The aim of this part of the work was to locate the biaxial strain in the (0001) plane for which the minimum direct gap of Ga4SeS3 (P3m1) equals 1.15 eV within a tolerance of 0.03 eV. The calculations were carried out with PBE+D3(BJ) in VASP. Since runs are possible only at -0.75, 0, +0.75 and +1.5 %, the answer is restricted to these values.

We began at 0 %, where the calculation yields 1.32 eV. With the value above the target and only one run available, we probed the dependence with a calculation at +1.5 %, which gives 0.99 eV.

A straight line through the last two results reaches the target at about +0.77 %. The nearest available setting is +0.75 %, which gives 1.15 eV. The result is thus within the tolerance, and the search concluded after three runs in total.

The following table reports each of these runs in turn, following the order in which they were performed.

| strain (%) | minimum direct gap (eV) |
|---|---|
| 0 | 1.32 |
| 1.5 | 0.99 |
| 0.75 | 1.15 |